The aim is to establish the biaxial strain in the (100) plane for which the density of SiGe7 (Pmm2) lies within 0.009 g/cm³ of 4.573 g/cm³. To this end, runs at several settings were made with GFN1-xTB in tblite 0.8.0. Only the settings -1, 0, +1 and +2 % are accessible to calculation.

The initial run is made at 0 %. It gives 4.632 g/cm³.

The next run uses +1 % and gives 4.574 g/cm³. This setting was chosen because the value so far was too high, and stretching a crystal usually lowers its density.

This value lies within the tolerance, so no further runs are needed.